Calculations with PET-OMat-S in UPET 0.3.1, made for one candidate at a time, are used to identify which of 9 crystals that contain thulium has a formation energy of -0.327 eV/atom, within 0.030 eV/atom. For each candidate, the mean nearest-neighbour distance is known from earlier calculations and is given here.

```
candidate	structure	mean nearest-neighbour distance (Å)
TmNiP	half-Heusler	2.5512
TmInAu2	Heusler	2.9977
TmInCu2	Heusler	2.8422
TmMg	CsCl type	3.2448
TmInAg2	Heusler	3.0032
TmNiBi	half-Heusler	2.7834
TmFe2Si2	I4/mmm	2.4171
TmNiSb	half-Heusler	2.7236
TmInFe2	Heusler	2.8173
```

Earlier results for crystals that contain thulium show that those with a larger mean nearest-neighbour distance mostly have a higher formation energy, and this guides the choice.

For the first candidate, TmInAu2, the formation energy comes out as -0.702 eV/atom. The value is below the target. Moving to a larger mean nearest-neighbour distance, the search turns to TmMg (3.2448 Å), which gives -0.056 eV/atom. Too high a result leads to TmInAg2, a candidate with a smaller mean nearest-neighbour distance (3.0032 Å). The calculation gives -0.350 eV/atom. This crystal is therefore the one sought, and the search ends.